# Searching crystals of space group Fm-3m for a wanted elastic constant C44

Question for this entry: which of the 10 crystals of space group Fm-3m reaches an elastic constant C44 of 22.89 GPa (within 3.00 GPa)? Each candidate gets its own PBE calculation in VASP.

Earlier calculations give the following mean nearest-neighbour distances for the candidates:

```
candidate	mean nearest-neighbour distance (Å)
Li3Zn	2.774
Sr2HfGeO6	2.114
Sr2MgMoO6	2.118
Mg7Ta	3.100
Fe3Sn	2.606
HfTiPb2O6	2.163
PrCd3	3.188
Mg7Nb	3.107
Cs2LaAgCl6	2.999
KLaSn2O6	2.219
```

Previous results for crystals of space group Fm-3m link a larger mean nearest-neighbour distance with a lower elastic constant C44 in most cases, and I choose the next candidate with that in mind.

Starting with Mg7Nb, I get an elastic constant C44 of 47.94 GPa. That is too high, so next is a crystal with a larger mean nearest-neighbour distance: PrCd3, at 3.188 Å. It gives 24.53 GPa. That matches 22.89 GPa within tolerance, so I have my crystal.